Here the search is over 13 films that contain indium for a band gap of 1.366 eV, allowing 0.060 eV. The calculations are done one at a time with PBEsol in VASP.

The mean nearest-neighbour distance values below come from earlier calculations, one for each candidate.

| candidate | crystal structure | film | mean nearest-neighbour distance (Å) |
|---|---|---|---|
| In2Pd(010) | I4/mmm | 3.7 Å | 2.733 |
| NaInTe2(101) | I4/mcm | 10.8 Å | 2.891 |
| In5SbAs3P(11-20) | R3m | 4.3 Å | 2.584 |
| In3As2N(100) | I-4m2 | 6.1 Å | 2.392 |
| ScGa2InO6(10-10) | P-3m1 | 5.7 Å | 1.943 |
| InPtSn(010) | Pmmn | 6.8 Å | 2.721 |
| ScInSO(11-20) | – | 7 Å, O at the surface | 2.175 |
| GaIn2Sb2As(010) | Imm2 | 13.3 Å | 2.622 |
| Sc4InN5(110) | I4/mmm | 4.5 Å | 2.138 |
| In2Pt(111) | antifluorite | 11.0 Å | 2.736 |
| In5SbAs4(11-20) | R3m | 4.4 Å | 2.612 |
| Al4InSb4P(100) | I-4 | 14.4 Å | 2.570 |
| Al16In3Sn2(100) | – | 14 Å, Sn at the surface | 2.815 |

To choose the next candidate, it helps that for films that contain indium a larger mean nearest-neighbour distance has mostly gone with a smaller band gap in earlier results.

For the first calculation I took In2Pt(111). The result is 0.000 eV.

Since the result is too low, I moved to a crystal with a smaller mean nearest-neighbour distance, namely ScInSO(11-20) (2.175 Å), which gives 1.337 eV.

So this is the one, and the search ends after two runs.